Target Fermi velocity: a search over crystals that contain mercury

The aim is to find, among 9 crystals that contain mercury, one with a Fermi velocity of 7.058 ×10⁵ m/s (tolerance 0.300 ×10⁵ m/s). Each candidate is calculated in turn with LDA in GPAW 26.7.0. These calculations use structures relaxed with PBEsol. The known mean atomic mass of each candidate:

```
candidate   structure  mean atomic mass (u)
CuHg3           Fm-3m                166.33
CuHg3      Cu3Au type                166.33
HgPd           P4/mmm                153.50
HgPbTeSe          R3m                153.59
HgPbTeS           R3m                141.86
CdHgO2         P4/mmm                 86.25
Hg3Sb            Pmmm                180.88
MnHgTeSe         P3m1                115.52
HgPbSeS          Pmm2                129.71
```

Earlier results for crystals that contain mercury show that those with a higher mean atomic mass mostly have a higher Fermi velocity, which guides the choice.

Starting with HgPbTeS, the Fermi velocity comes out as 4.981 ×10⁵ m/s. Since the value is too low, we pick CuHg3 (Fm-3m) with its higher mean atomic mass (166.33 u) and obtain 10.563 ×10⁵ m/s. A straight line through the last two results puts the target at a mean atomic mass of about 150.97 u. Closest among those left is HgPd (153.50 u), which gives 10.025 ×10⁵ m/s. No untried candidate has a mean atomic mass between 141.86 u and 153.50 u, the range indicated by the results and the search rule. The search therefore ends after three runs without a match, with HgPbTeS closest at 4.981 ×10⁵ m/s.